We look among 11 crystals of space group Pm for one with an effective hole mass of 0.65 mₑ, within 0.04 mₑ. The candidates are calculated one after the other with AM05, using SIESTA 5.4.2.

Previous calculations provide the band gap of each candidate, and the table below gathers them together.

```
candidate     band gap (eV)
MgZn3Te2SeS            1.13
AlGa3In4N8             0.52
Mg3Zn5O8               1.43
MgZn5Cd2O8             0.62
Cs3TlPb4Br12           2.78
BaSrZrTiO6             2.24
Mg3ZnTe2SeS            1.40
MgZn6CdO8              0.83
Mg2Zn5CdO8             0.92
ZnBe3SO3               1.74
ScAlB2N4               2.15
```

Within crystals of space group Pm, earlier calculations suggest that a larger band gap usually comes with a larger effective hole mass. That tendency guides which candidate is tried next.

For the first candidate, Mg3Zn5O8, the effective hole mass comes out at 0.74 mₑ. The result is above the target. We therefore move to a smaller band gap and take Mg3ZnTe2SeS (1.40 eV), which gives 0.64 mₑ. The result fits the target, so this is the crystal in question. In all, two runs were made.